One by one, 12 crystals of space group I-4m2 are calculated with PBE in VASP, with the goal of finding a minimum direct gap of 3.21 eV within 0.10 eV. For each candidate, the table below lists the volume per atom obtained in earlier calculations.

| candidate | volume per atom (Å³) |
|---|---|
| NaAgPdH4 | 11.705 |
| Cs5SrCaP3 | 39.223 |
| K5SrCaP3 | 33.191 |
| Al2Ga3P5 | 20.854 |
| Si2Ge | 21.394 |
| LaTaSi2O8 | 12.076 |
| MgCd2Se3 | 28.807 |
| ScSnSe2I | 34.180 |
| MgCd2S3 | 25.026 |
| MgCd2Te3 | 35.647 |
| Li2ScInO4 | 10.967 |
| Al2InN3 | 12.255 |

Among crystals of space group I-4m2, a larger volume per atom has mostly gone together with a smaller minimum direct gap in earlier results, and the search makes use of this.

Starting with MgCd2Se3, we obtain a minimum direct gap of 1.07 eV. As the value is too low, the next candidate should have a smaller volume per atom. For NaAgPdH4, with 11.705 Å³, the calculation gives 0.94 eV. Against the guiding tendency, NaAgPdH4 ends up further from the target, a reminder that the volume per atom is not all that counts. We carry on. Being below the target, this result leads us to Li2ScInO4, which has a smaller volume per atom of 10.967 Å³. The calculation returns 3.16 eV. This crystal is therefore the one being looked for, and the search stops.